Which of 10 crystals of space group P4/nbm has an elastic constant C33 of 50.5 GPa, within 10.0 GPa, is determined by calculating the elastic constant C33 of one candidate at a time with MACE-MPA-0 in MACE. The table below lists the mean nearest-neighbour distance of each candidate, taken from earlier calculations.

```
candidate,mean nearest-neighbour distance (Å)
CsErSe4,2.75
LaIn6,2.99
GeCO4,1.54
NiBi4,2.88
LaSi6,2.58
CsErS4,2.49
AuBi4,3.06
LaAl6,2.70
PtGe4,2.64
SnCO4,1.56
```

Among crystals of space group P4/nbm, a larger mean nearest-neighbour distance has in earlier results mostly gone with a lower elastic constant C33, and the choice is made accordingly.

1. PtGe4 is calculated first. Its elastic constant C33 is 96.7 GPa.
2. This is above the target, so a crystal with a larger mean nearest-neighbour distance is taken next: CsErSe4, with a mean nearest-neighbour distance of 2.75 Å. It gives 63.8 GPa.
3. As the result lies above the target, NiBi4 is chosen next for its larger mean nearest-neighbour distance of 2.88 Å. It yields 45.1 GPa.

This meets the target within the tolerance, and the crystal sought is thus identified.